Which of 10 crystals of space group R3 has a Debye temperature of 424.69 K, within 7.00 K? We calculate the Debye temperature one candidate at a time with SevenNet-l3i5 in SevenNet 0.13.0.

The table below lists the mean nearest-neighbour distance of each candidate from earlier calculations.

| candidate | mean nearest-neighbour distance (Å) |
|---|---|
| ScRuBi2O6 | 2.140 |
| ZrTiCo2O6 | 1.992 |
| HfTiMn2O6 | 2.002 |
| Ti2RuBiO6 | 2.029 |
| ScAlIn2O6 | 2.006 |
| Al2Cu3S6 | 2.250 |
| LuAlIn2O6 | 2.021 |
| LuGaIn2O6 | 2.079 |
| Co3IrSi3Ge | 2.339 |
| Li2NbBiO6 | 2.056 |

The choice of candidates follows earlier results for crystals of space group R3, in which those with a larger mean nearest-neighbour distance mostly show a lower Debye temperature.

1. Our first calculation, for ZrTiCo2O6, yields 438.35 K.
2. This is too high, so we move to a crystal with a larger mean nearest-neighbour distance: ScAlIn2O6, with 2.006 Å. It gives 529.63 K.
3. Contrary to the rule of thumb, the value for ScAlIn2O6 lies further off, so the mean nearest-neighbour distance is not the whole story. We need a lower result, so we take ScRuBi2O6, with a larger mean nearest-neighbour distance of 2.140 Å. The calculation gives 306.89 K.
4. From the last two points, a straight line gave about 2.069 Å for the mean nearest-neighbour distance at the target. LuGaIn2O6, with 2.079 Å, was nearest among those left and gave 419.88 K.

This is the crystal we look for, and no further candidates are needed.